Calculations with PBEsol in VASP are used to find the share of I replaced by Br at which the mean nearest-neighbour distance of GeI2 (single layer) comes to 2.7958 Å, within 0.0090 Å. The available runs cover 0, 37.5, 50, 75 and 100 % and nothing in between.

Starting from 75 %, the calculation gives 2.8263 Å.

That is too high, and a single run does not show which way to go, so a second run follows at 100 %. It gives 2.7968 Å. The value meets the target of 2.7958 Å within the tolerance. The search is complete after two runs.